Searching crystals that contain indium for a given bulk modulus

Among 12 crystals that contain indium, we look for one with a bulk modulus within 6.00 GPa of 99.09 GPa. Calculations with PET-OMat-S in UPET are run for one candidate at a time. The formation energy of the candidates, from earlier calculations, is as follows.

```
candidate           formation energy (eV/atom)
Al4GaIn7N12 (P3m1)                     -0.4039
Ga3InSb2As2 (P3m1)                     -0.1881
GaIn2As3 (P3m1)                        -0.2394
Ga4In2As3P3 (P3m1)                     -0.2771
Zr2InCdNi (Cmmm)                       -0.3051
Ga3InSbAs3 (Pmm2)                      -0.2331
InAlSb2 (R3m)                          -0.1113
Ti3Mn3InP (Amm2)                       -0.2586
Sc2Ga3InN6 (Pm)                        -0.5756
In2Ni6BiSb (Pmm2)                      -0.0257
Na2In3SnPb2 (Pmmm)                     -0.1144
InBN2 (I-42d)                          -0.2829
```

For crystals that contain indium, earlier results show that formation energy and bulk modulus mostly move in opposite directions: a higher formation energy usually means a lower bulk modulus. The choice follows from this.

The first candidate is Ga3InSbAs3, with a bulk modulus of 51.27 GPa. Since the value is too low, we choose Zr2InCdNi, whose formation energy is lower, at -0.3051 eV/atom. Its result is 95.15 GPa. This is the crystal we were looking for, so the search ends here.